Searching crystals of space group Cm for a target minimum direct gap

We search 10 crystals of space group Cm for a minimum direct gap of 2.542 eV, allowing 0.090 eV. One candidate at a time is calculated with PBEsol in VASP 6.6.1. Earlier calculations give the volume per atom of each candidate:

| candidate | volume per atom (Å³) |
|---|---|
| HfIn4Si2GeO14 | 13.0 |
| Al3In3As4P2 | 24.5 |
| SnPb2Te2Se | 30.9 |
| Sc3Al4GaN8 | 11.8 |
| ZrHfPb2Se6 | 31.2 |
| Al2InSbP2 | 24.6 |
| AlGaIn2S5O | 18.9 |
| CaInTlN2 | 16.1 |
| HfGeSn2N4 | 15.1 |
| MgZn2Be2O5 | 9.6 |

The choice of candidate rests on a trend from earlier results for crystals of space group Cm. Those with a larger volume per atom mostly show a smaller minimum direct gap. For the first candidate, SnPb2Te2Se, the result is 0.164 eV. Too low, so we move to a smaller volume per atom. For Sc3Al4GaN8, with 11.8 Å³, the result is 3.203 eV. Linear estimate for the volume per atom: about 16.0 Å³. The nearest remaining candidate, CaInTlN2 at 16.1 Å³, gives 0.312 eV. A straight line through the last two points reaches the target at a volume per atom near 12.8 Å³. Closest among the rest is HfIn4Si2GeO14, with 13.0 Å³, giving 2.502 eV. That meets the tolerance. The search ends here after four runs.